# Finding the pressure that gives ScGaN2 (P3m1) a chosen effective hole mass

The aim here is to find the pressure at which the effective hole mass of ScGaN2 (P3m1) reaches 2.33 mₑ, to within 0.01 mₑ. This was done with calculations using PBEsol in VASP. It should be said that runs could only be carried out at 0, 1.5, 3 and 6 GPa, and no intermediate settings were considered.

At 0 GPa, the first calculation gives 2.38 mₑ. The first run used the setting at one end of the available range, and the value it gave was too high. This meant that only the settings on one side of it were left to try, so the next run used 1.5 GPa, which gave 2.33 mₑ. This lies close enough to the target of 2.33 mₑ, and the search was therefore stopped after two runs.